### Searching crystals that contain boron for a wanted band gap

We are looking for a crystal among 8 crystals that contain boron whose band gap is 4.0 eV to within 0.2 eV. The band gap is calculated for one candidate after another, using r2SCAN+D4 in the unnamed code.

The table below lists the volume per atom for each candidate, taken from earlier calculations.

| candidate | structure | volume per atom (Å³) |
|---|---|---|
| Al3BAs4 | P-43m | 20.2 |
| Al3BP4 | P-43m | 18.0 |
| BN | wurtzite | 5.9 |
| AlB2As3 | P-6m2 | 18.2 |
| AlB2Sb3 | P-6m2 | 22.9 |
| Al3BN4 | P-43m | 9.2 |
| B3PN2 | Cmc2_1 | 7.6 |
| CuBC4N4 | P-43m | 15.5 |

Our choice was guided by earlier results for crystals that contain boron, which show that those with a larger volume per atom mostly have a smaller band gap.

1. The calculation for AlB2As3, the first candidate, gives 0.0 eV.
2. That is too low. The next candidate should have a smaller volume per atom, so we choose BN, with 5.9 Å³, and obtain 5.7 eV.
3. A straight line through the last two results puts the target at a volume per atom of about 9.6 Å³. Of the candidates left, Al3BN4 comes nearest, with 9.2 Å³, and it gives 4.0 eV.

So this is the crystal that was sought, and the search ends at this point.